# Setting the minimum direct gap of Si5Ge (P3m1) by pressure

The aim is to find the pressure at which Si5Ge (P3m1) has a minimum direct gap of 1.47 eV to within 0.01 eV, using LDA in PySCF. The crystal structures had been relaxed beforehand with PBEsol. We can carry out calculations at 0, 1, 2 and 3 GPa, and at no other settings.

A first calculation at 0 GPa yields 1.36 eV.

Starting from an extreme setting gave a value below the target. That leaves only the settings on one side, and 1 GPa comes next, at 1.39 eV.

A straight line through the last two runs reaches the target at about 3.7 GPa. The nearest available setting is 3 GPa, which gives 1.47 eV.

That is within the tolerance of the target, so the search stops here.